The pressure at which LuNbO4 (P-4m2) reaches a target density

The aim was to find the pressure that brings the density of LuNbO4 (P-4m2) to 8.41 g/cm³, within 0.04 g/cm³. The calculations used PBE in CP2K 2026.2. The calculations are limited to 0, 5, 10 and 20 GPa.

At 0 GPa, the first calculation gave 7.99 g/cm³. So far the result is too low. It is known that pressure raises the density. The search therefore moves to 5 GPa. There the value is 8.22 g/cm³. A straight line through the last two runs reaches the target at about 9.1 GPa. The nearest available setting is 10 GPa, which gave 8.43 g/cm³. This lies within the tolerance of the target value. No further runs are needed.